Here is how I searched 9 films with (100) faces for an ionisation energy of 4.6 eV, to within 0.1 eV. Each candidate was calculated separately with optB86b-vdW in VASP. The crystal structures I started from were relaxed with PBEsol.

I already had the band gap of every candidate from previous calculations, listed below.

| candidate | crystal structure | film | band gap (eV) |
|---|---|---|---|
| Sr2SeO3(100) | – | 10 Å, Se at the surface | 1.3 |
| NaN3(100) | C2/m | 8.9 Å | 4.0 |
| Al6SbAsP4(100) | – | 8 Å, Sb at the surface | 1.2 |
| Sr2SO3(100) | – | 10 Å, S at the surface | 1.8 |
| ZnCd4Se2S3(100) | Imm2 | 4.1 Å | 2.1 |
| Si2Ge3Sn(100) | I-4m2 | 6.1 Å, H-capped | 1.0 |
| TiO2(100) | P4_2/mnm | 4.6 Å | 3.3 |
| YVO4(100) | I4_1/amd | 10.7 Å | 2.7 |
| AlIn2Cu3O6(100) | – | 14 Å, O at the surface | 0.2 |

The choice was guided by earlier results on films with (100) faces: those with a larger band gap mostly also have a higher ionisation energy.

The first candidate was Sr2SO3(100). Its ionisation energy is 5.3 eV. Too high. Next I took Si2Ge3Sn(100), whose band gap is smaller (1.0 eV), and got 4.6 eV. So this one fits, and I did not need to look further.